The task is to find the biaxial strain in the (001) plane at which ZrO2 (P4_2/nmc) has a band gap of 4.47 eV, within 0.03 eV, using r2SCAN in Quantum ESPRESSO 7.5. All structures had first been relaxed, using PBEsol. The choice is limited to 0, +1, +2 and +3 %, since runs are possible only there.

At 0 %, the first run gives 4.66 eV. At the first setting, which lies at one end of those available, the value is too high. It follows that the next candidate is +2 %. This run gives 4.24 eV. The last two runs, joined by a straight line, point to about +0.9 %. At +1 %, the nearest available setting, the value is 4.45 eV. The result is within the tolerance, and no further run is needed.